### Finding the biaxial strain in the (001) plane that gives AlGa2In2N5 (Imm2) a prescribed mean nearest-neighbour distance

Calculations with PBEsol in VASP 6.6.1 are used to determine the biaxial strain in the (001) plane at which the mean nearest-neighbour distance of AlGa2In2N5 (Imm2) equals 1.962 Å, within 0.001 Å. It is assumed that runs are possible at -1, 0, +1 and +2 % and at no other settings.

A first run is made at +2 %, and a value of 1.977 Å is obtained. The next setting is fixed by the observation that stretching a crystal usually moves its atoms apart. As the present value is too high, the run is made at +1 %. It gives 1.973 Å. The linear estimate from the last two runs is about -1.8 %. Since -1 % is the nearest available setting, it is chosen, and it gives 1.962 Å. This is within the tolerance, and the search is ended.